### Finding the biaxial strain in the (001) plane at which Zn2GaPN4 (I-4) reaches a target mean nearest-neighbour distance

The aim is the biaxial strain in the (001) plane that brings the mean nearest-neighbour distance of Zn2GaPN4 (I-4) to 1.7835 Å, within 0.0009 Å. Calculations with r2SCAN+D4 in the unnamed code answer this. Calculations are available only at 0, +1, +2 and +3 %.

A first run at +2 % gives 1.7900 Å.
0 % is chosen next because the value is too high and stretching a crystal usually moves its atoms apart. It gives 1.7808 Å.
From a straight line through the last two results, the target lies at about +0.6 %. We run at +1 %, the nearest setting available, and obtain 1.7854 Å.
The search ends without a match: 0 % and +1 % are adjacent settings whose results bracket 1.7835 Å, but both lie outside the tolerance. +1 % comes closest, at 1.7854 Å, and a straight line between the two results meets the target near +0.6 %.